**Tuning the mean nearest-neighbour distance of SrTe (rock salt) by pressure**

The pressure at which SrTe (rock salt) has a mean nearest-neighbour distance of 3.207 Å (tolerance 0.005 Å) is determined from a series of PBEsol calculations with VASP. Calculations are available only at 0, 1, 2 and 4 GPa.

An initial calculation at 2 GPa gives 3.252 Å.

The result is too high. The next setting, 4 GPa, was taken on the side indicated by the fact that pressure usually brings the atoms closer together. It gave 3.207 Å.

This is within the tolerance of the target, and the search ends.